### Screening of silicon-doped crystals for a chosen value of the maximum gap near the Fermi level

I ask which of 15 silicon-doped crystals has a maximum gap near the Fermi level of 2.46 eV, within 0.20 eV, and calculate the maximum gap near the Fermi level one candidate at a time with r2SCAN+rVV10 in the unnamed code.

The distance to the site's neighbours of each candidate is known from earlier calculations and is listed in the table below.

| candidate | crystal structure | defect | mean distance to neighbours (Å) |
|---|---|---|---|
| InS | Pnnm | Si-doped, cell of 32 atoms | 2.43 |
| AlPO4 | I-4 | Si-doped, cell of 30 atoms | 1.62 |
| Ga3In2As5 | R3m | Si-doped, cell of 30 atoms | 2.38 |
| CuIrGeS4 | Imma | Si-doped, cell of 28 atoms | 2.33 |
| NbGa2SbO8 | Cm | Si-doped, cell of 48 atoms | 1.82 |
| Ga5InN6 | P3m1 | Si-doped, cell of 36 atoms | 1.79 |
| CdS | zinc blende | Si-doped, cell of 32 atoms | 2.51 |
| GeSb4Te7 | P-3m1 | Si-doped, cell of 48 atoms | 2.97 |
| GaAlAs2 | Cm | Si-doped, cell of 36 atoms | 2.40 |
| GaBO3 | R-3c | Si-doped, cell of 40 atoms | 1.67 |
| Ga3InTeSe3 | P3m1 | Si-doped, cell of 32 atoms | 2.39 |
| Ga3In4AsP6 | Cm | Si-doped, cell of 28 atoms | 2.48 |
| GeSe | Pnma | Si-doped, cell of 32 atoms | 2.46 |
| WSe2 | P6_3/mmc | Si-doped, cell of 24 atoms | 2.40 |
| Li2GeO3 | Cmc2_1 | Si-doped, cell of 36 atoms | 1.65 |

In earlier results for silicon-doped crystals, candidates with a larger distance to the site's neighbours mostly showed a smaller maximum gap near the Fermi level. I choose the next candidate accordingly.

1. I start with Si-doped CdS, whose maximum gap near the Fermi level comes out as 1.06 eV.
2. The value lies below the target, so I select Si-doped CuIrGeS4, with a smaller distance to the site's neighbours of 2.33 Å. I find 0.85 eV.
3. Si-doped CuIrGeS4 does not follow the rule of thumb, indicating that factors other than the distance to the site's neighbours also count. With the result below the target, I move to Si-doped NbGa2SbO8, whose distance to the site's neighbours of 1.82 Å is smaller. The calculation gives 2.41 eV.

I therefore take this crystal as the one I was looking for, since its result meets the target within the tolerance. In total I made three runs.